Goal: a mean nearest-neighbour distance of 2.4503 Å for ReMo3Se4S4 (P3m1), within 0.0006 Å, by adjusting the pressure. All runs use PBE+D3(BJ) in GPAW. The available settings are 0, 1, 2 and 4 GPa. I cannot run the calculation at any other value.

My first run is at 1 GPa and gives 2.4466 Å. The value so far is too low. Since pressure usually brings the atoms closer together, I moved to 0 GPa, which gave 2.4501 Å. That is within the tolerance, so the search stops here.